Sought is a crystal among 11 crystals that contain tellurium whose transverse speed of sound is 1.852 km/s (within 0.020 km/s). Candidates are calculated one after the other with HSE06, using VASP. For reference, volume per atom is listed below for all candidates, taken from calculations made earlier.

\begin{tabular}{lrr}
\hline
candidate & structure & volume per atom (Å³) \\
\hline
AlAgHg2Te4 & I-42m & 33.0 \\
MgCdTe2 & P-4m2 & 34.5 \\
AlAgTe2 & I-42d & 30.8 \\
MgTe & wurtzite & 33.7 \\
Mg2TeS & Cm & 27.6 \\
AlCd2AgTe4 & I-42m & 33.1 \\
Cd4TeSeS2 & I-4 & 28.6 \\
AlAgTe2 & P-4m2 & 30.8 \\
Mg4TeS3 & Cm & 25.1 \\
Mg4Te3S & Cm & 30.5 \\
AlCdAgHgTe4 & I-4 & 33.0 \\
\hline
\end{tabular}

Among crystals that contain tellurium, a larger volume per atom has mostly been found together with a lower transverse speed of sound in earlier results. The choice of the next candidate was guided by this. For AlCd2AgTe4, the first candidate, a transverse speed of sound of 1.712 km/s is calculated. Too low a value is found, so the search moves to a smaller volume per atom. For AlAgTe2 (I-42d), with 30.8 Å³, 1.849 km/s is obtained. The target of 1.852 km/s is met within the tolerance, so this crystal is the one that was looked for.